Screening crystals of space group R3m for a target density

This search targets a density of 7.16 g/cm³, within 0.10 g/cm³, among 9 crystals of space group R3m. Each candidate is calculated separately with LDA in SIESTA. Each candidate's mean atomic mass, known in advance, is given in the table.

| candidate | mean atomic mass (u) |
|---|---|
| NiPt3Te4 | 144.3 |
| ZnAlPS | 38.8 |
| MgAlInO4 | 32.9 |
| BaHfO2 | 87.0 |
| SiSnPbC | 91.5 |
| AlIn4As3P2 | 77.3 |
| BiSbSe3 | 113.5 |
| Zn5Hg2TeS6 | 74.9 |
| Ga2Ge3Se6 | 75.6 |

The choice of the next candidate follows a trend seen in earlier results for crystals of space group R3m: a higher mean atomic mass mostly accompanies a higher density.

1. The search begins with NiPt3Te4. Its calculated density is 11.17 g/cm³.
2. Since the value lies above the target, we choose BaHfO2, a crystal with a lower mean atomic mass (87.0 u). It returns 7.65 g/cm³.
3. Drawing a straight line through the last two results suggests a mean atomic mass near 79.0 u. The nearest remaining candidate is AlIn4As3P2 (77.3 u), giving 5.03 g/cm³.

No remaining candidate has a mean atomic mass in the expected range of 77.3 u to 87.0 u, a range that follows from the results and the search rule together. The search therefore stops after three runs. The closest result is 7.65 g/cm³, for BaHfO2.